Which pressure puts the lattice parameter a of RbK2BiCl6 (Fm-3m) at 11.405 Å, allowing 0.030 Å either way? Runs with PET-OMAD-S in UPET 0.3.1 provide the answer. Runs were possible at a fixed set of values, namely 0, 1.5, 3 and 4.5 GPa.

A first run at 3 GPa returns 10.937 Å. A known effect guides the next step: pressure usually shortens the lattice parameters. The value so far is too low. So the search moves to 1.5 GPa. That run gives 11.136 Å. Following a straight line through the last two points leads to about -0.5 GPa. The nearest setting on offer is 0 GPa, and it yields 11.422 Å. It lies within the tolerance of the target. No further run is needed.